Problem: which of 12 crystals that contain cadmium has a minimum direct gap of 1.08 eV, within 0.10 eV? We calculate the minimum direct gap one candidate at a time, with PBE in CP2K.

For each candidate, the formation energy is known from earlier work. We list them here.

| candidate | structure | formation energy (eV/atom) |
|---|---|---|
| Cd5Se2S3 | R3m | -0.6756 |
| MgZn2CdSe4 | Pm | -0.8024 |
| ZnCd3HgTe5 | R3m | -0.3983 |
| Cd2SeS | P6_3mc | -0.6730 |
| Cd2SiO4 | Pbam | -1.6149 |
| MgCdSeS | R3m | -0.9550 |
| Li6CdCl8 | Fm-3m | -1.7271 |
| CdCuF3 | P2/m | -1.6128 |
| KCdCl3 | Pnma | -1.5004 |
| MgCd2WO6 | I4/m | -1.8222 |
| CdTiO3 | R-3 | -2.2448 |
| CdSnSeS | R3m | -0.4351 |

Among crystals that contain cadmium, a higher formation energy mostly goes with a smaller minimum direct gap. This is known from earlier results. It helps us choose the next candidate. The first candidate is Cd5Se2S3. Its minimum direct gap comes out as 0.62 eV. This is too low. So we choose a crystal with a lower formation energy: MgZn2CdSe4, with -0.8024 eV/atom. It gives 1.08 eV. This is within the tolerance. So this crystal is the one we were looking for.